# Target minimum optical phonon frequency within crystals that contain nitrogen

This search covers 10 crystals that contain nitrogen. It seeks a minimum optical phonon frequency of 152.59 cm⁻¹ (tolerance 5.00 cm⁻¹) and calculates it with PBEsol in CP2K 2026.2 for one candidate at a time.

Known volume per atom of the candidates, from earlier calculations, is listed below.

```
candidate         volume per atom (Å³)
Y2ScGaN4 (R-3m)                  12.39
TiTaCN (P4/mmm)                  10.12
La3InN (Pm-3m)                   26.64
Ta2NbN3 (P-6)                    11.26
NbVN2 (Pmm2)                      9.59
SrCN2 (R-3m)                     17.03
Ca2H3NO6 (P-62m)                  9.68
RbN3 (R-3m)                      23.83
HfIn3N4 (Pm-3m)                  12.83
GaAl3N4 (Pm-3m)                   8.70
```

Guide for crystals that contain nitrogen, from earlier results: a larger volume per atom mostly comes with a lower minimum optical phonon frequency.

1. For Y2ScGaN4, the first candidate, the result is 93.89 cm⁻¹.
2. Too low, so next is GaAl3N4, with its smaller volume per atom (8.70 Å³). It comes out at 163.00 cm⁻¹.
3. The last two results, on a straight line, call for a volume per atom near 9.26 Å³. NbVN2 comes closest with 9.59 Å³ and gives 265.73 cm⁻¹.
4. The rule of thumb fails for NbVN2, whose result moved off target. Since volume per atom is not all that counts, more candidates follow. Since the result is above the target, we look for a larger volume per atom. Ta2NbN3, at 11.26 Å³, gives 150.64 cm⁻¹.

This is the crystal the search was for, and no further candidate is checked.